# Finding the biaxial strain in the (001) plane that gives Ni2Pd2SiGe3 (Pm) a chosen mean nearest-neighbour distance

The aim is to find the biaxial strain in the (001) plane giving Ni2Pd2SiGe3 (Pm) a mean nearest-neighbour distance of 2.3957 Å, accurate to 0.0010 Å. Each run is a PBEsol calculation in the unnamed code. Any answer must be taken from the settings that can actually be run, which are -3, -1.5, 0, +1.5 and +3 %.

The first run, at 0 %, gives 2.3829 Å.

The current value is too low. It is known that stretching a crystal usually moves its atoms apart, so +3 % is the sensible next step. The run at +3 % gives 2.3963 Å.

The result lies within the tolerance, which ends the search after two runs.